Task: among 10 crystals with the rock-salt structure, find one with a Fermi velocity of 3.53 ×10⁵ m/s, within 0.30 ×10⁵ m/s. Each candidate is calculated separately with PBE in Quantum ESPRESSO 7.5. The crystal structures were relaxed beforehand with PBEsol, a different method from the one used for these values. The mean atomic mass of each candidate is already known and is listed below:

| candidate | mean atomic mass (u) |
|---|---|
| YBi | 149 |
| FeO | 36 |
| HfN | 96 |
| HgTe | 164 |
| CuBi | 136 |
| NiS | 45 |
| ZnTe | 96 |
| NiSi | 43 |
| LuS | 104 |
| TiSi | 38 |

Earlier results for crystals with the rock-salt structure show that those with a higher mean atomic mass mostly have a higher Fermi velocity, and this guides the choice. Starting with NiS, the result is 6.96 ×10⁵ m/s. That is too high, so the next candidate should have a lower mean atomic mass: FeO, with 36 u. It gives 3.22 ×10⁵ m/s. Drawing a straight line through the last two results gives a mean atomic mass of about 37 u. The closest remaining candidate is TiSi, at 38 u, which gives 3.49 ×10⁵ m/s. The search among the candidates therefore ends with this crystal, whose result lies within the tolerance.